## Finding the biaxial strain in the (0001) plane that gives WC (WC type) a target density

Which biaxial strain in the (0001) plane gives WC (WC type) a density of 15.69 g/cm³, within 0.03 g/cm³? We address this with PBE calculations in CP2K 2026.2. Calculations are available only at -1, -0.5, 0, +0.5 and +1 %.

At 0 %, the first calculation yields 15.57 g/cm³. The result to date is too low. The next step follows from the fact that stretching a crystal usually lowers its density. Setting -0.5 % gives 15.70 g/cm³. It matches 15.69 g/cm³ within the tolerance. The search ends after two runs.